We want to find the pressure at which the density of GaInAs2 (P-4m2) reaches 5.692 g/cm³, within 0.020 g/cm³. We answer this with calculations using PBEsol in GPAW. Only the following settings are possible for the runs: 0, 1.5, 3, 4.5 and 6 GPa.

We begin with a run at 4.5 GPa. It gives 5.801 g/cm³.

The value so far is too high. We know that pressure raises the density. So the next run used 1.5 GPa. It gave 5.573 g/cm³.

We draw a straight line through the last two results. It meets the target at about 3.1 GPa. So we run at 3 GPa, the closest available setting, and get 5.694 g/cm³.

So the target of 5.692 g/cm³ is met within the tolerance. It took three runs.